The question was at which pressure the lattice parameter a of ZrTiO4 (P-4m2) reached 3.44 Å, within 0.01 Å. It was answered with PBEsol calculations in CP2K 2026.2. Runs were available for 0, 3, 6 and 12 GPa, and only for these.

The search began at 6 GPa, which gave 3.47 Å.

The value so far was too high. Because pressure usually shortens the lattice parameters, the next run used 12 GPa, which gave 3.44 Å.

With this the target of 3.44 Å was met within the tolerance, and the search stopped.